At which biaxial strain in the (110) plane does the product of resistivity and mean free path of Al2Pt (antifluorite) reach 8.24 ×10⁻¹⁶ Ω m², within 0.01 ×10⁻¹⁶ Ω m²? Calculations with r2SCAN in the unnamed code answer this. Calculations can be done at 0, +0.8, +1.6 and +2.4 % and at no other setting.

A first calculation at 0 % yields 8.19 ×10⁻¹⁶ Ω m².

A value that is too low at the outermost setting leaves a single direction open. The search therefore continues with +1.6 % and obtains 8.24 ×10⁻¹⁶ Ω m². This agrees with 8.24 ×10⁻¹⁶ Ω m² to within the tolerance, and the search is complete.